# Searching crystals of four elements for a given formation energy

Which of 9 crystals of four elements has a formation energy of -0.8055 eV/atom, within 0.1000 eV/atom? The formation energy is calculated with r2SCAN in VASP, one candidate at a time.

Earlier calculations give the mean nearest-neighbour distance of each candidate, as listed in the table below.

```
candidate,mean nearest-neighbour distance (Å)
CsNaNb2O6 (P4/mmm),2.18
Hf2WSiO8 (R3m),1.78
Ga3SbAsP (Cm),2.43
K2GeSnBr6 (Pm),2.75
Al2GaBi2P (Imm2),2.50
Tl3SeO4F (I4/mcm),2.16
MgZnHgS3 (P3m1),2.41
Ba2ZrPbO6 (I4/m),2.25
Ag2Sb2Te3Se (I4/mmm),2.97
```

For crystals of four elements, earlier results show that mean nearest-neighbour distance and formation energy mostly rise together: a larger mean nearest-neighbour distance usually means a higher formation energy. The choice follows from this.

1. The first candidate is Hf2WSiO8, with a formation energy of -2.7902 eV/atom.
2. The value falls short of the target, which points to a crystal with a larger mean nearest-neighbour distance. MgZnHgS3 has 2.41 Å, and its calculation gives -0.9131 eV/atom.
3. From a straight line through the two latest results, we expect the target near a mean nearest-neighbour distance of 2.45 Å. The nearest remaining candidate is Ga3SbAsP, with 2.43 Å, which gives -0.3679 eV/atom.

The search therefore ends without a match. Taken together, the results so far and the rule that guided the search place the mean nearest-neighbour distance of the wanted crystal between 2.41 Å and 2.43 Å, yet none of the untried candidates falls in that range. The nearest value came from MgZnHgS3, at -0.9131 eV/atom. This conclusion rests on three runs.